Among 11 point defects in crystals that contain tantalum, the workflow searches for one with a defect formation energy of 3.39 eV within 0.10 eV. The defect formation energy is obtained from PBEsol calculations in GPAW, one candidate at a time. Previous calculations have determined the maximum shift of a host atom of each candidate. These values are collected in the table below.

```
candidate   crystal structure                                              defect  max. shift of a host atom (Å)
ZrTa2C3                 P-3m1                 Ta-on-Zr antisite, cell of 24 atoms                           0.04
HfTaC2                   R-3m                    H interstitial, cell of 29 atoms                           0.11
TaNbP2                     Cm                   Kr interstitial, cell of 37 atoms                           1.78
TaNb3P4                    Cm                    P interstitial, cell of 25 atoms                           0.31
HfTi2TaSi8                 Pm   Hf-on-Ti antisite (site 2 of 2), cell of 24 atoms                           0.06
ScTaC2               P6_3/mmc                         C vacancy, cell of 31 atoms                           0.16
ScTaH2                   Pmmm                    C interstitial, cell of 33 atoms                           0.20
TaBe12                 I4/mmm  Ta-on-Be antisite (14-fold site), cell of 26 atoms                           0.69
ScTaGe2Te2               P4mm          Te vacancy (5-fold site), cell of 23 atoms                           0.10
TaNbO5                   Immm                   Cu interstitial, cell of 29 atoms                           0.61
TaSiC2                 P6_3mc                 Ta-on-Si antisite, cell of 32 atoms                           0.14
```

The choice of candidates is guided by earlier results for point defects in crystals that contain tantalum: there, a larger maximum shift of a host atom mostly comes with a higher defect formation energy.

1. The first calculation is for the Ta-on-Zr antisite in ZrTa2C3. Its defect formation energy comes out as 0.78 eV.
2. The last result falls short of the target, so the P interstitial in TaNb3P4 is calculated next, with a larger maximum shift of a host atom of 0.31 Å. It gives 3.43 eV.

The search is complete after two runs, because this crystal matches the target within the tolerance.